Which of the films that contain oxygen has the wanted ionisation energy

I want to find, among 11 films that contain oxygen, one with an ionisation energy of 4.882 eV within 0.200 eV. Each candidate is calculated separately with WC in SIESTA. Here is the mean nearest-neighbour distance of each candidate as known from earlier calculations.

| candidate | crystal structure | film | mean nearest-neighbour distance (Å) |
|---|---|---|---|
| CrO2(001) | P4_2/mnm | 5.8 Å | 1.7564 |
| GeSnO4(100) | Cmmm | 9.7 Å | 1.9334 |
| LaNbO4(001) | I4_1/a | 5.7 Å | 1.9507 |
| MgO(001) | – | 10 Å, Mg at the surface | 2.1076 |
| SnO2(001) | rutile | 4.8 Å | 2.0038 |
| BaSrO2(110) | P4/mmm | 8.2 Å | 2.5693 |
| PbCO3(010) | Pnma | 10.3 Å | 1.5459 |
| La4Y2O9(100) | C2/m | 13.5 Å | 2.2807 |
| Mg3Ge2O5(001) | – | 10 Å, Ge at the surface | 2.0760 |
| Sr2SnO4(110) | Cmce | 7.8 Å | 2.1293 |
| TiO2(100) | rutile | 13.9 Å | 1.8742 |

Earlier results for films that contain oxygen show that those with a larger mean nearest-neighbour distance mostly have a lower ionisation energy. I use this to choose the next candidate.

First I calculate PbCO3(010): 6.524 eV. Too high. I move to a larger mean nearest-neighbour distance and choose CrO2(001) (1.7564 Å), which gives 6.096 eV. I draw a straight line through the last two results. It meets the target at a mean nearest-neighbour distance near 2.3535 Å, so I take La4Y2O9(100), with 2.2807 Å, and get 3.302 eV. A linear estimate from the last two results gives a mean nearest-neighbour distance of about 1.9842 Å. The closest remaining candidate is SnO2(001) (2.0038 Å), which yields 6.151 eV. The straight line through the last two results crosses the target at a mean nearest-neighbour distance of about 2.1271 Å. I therefore calculate Sr2SnO4(110) (2.1293 Å), which gives 4.874 eV. The result for Sr2SnO4(110), 4.874 eV, reaches the target of 4.882 eV after five runs in total.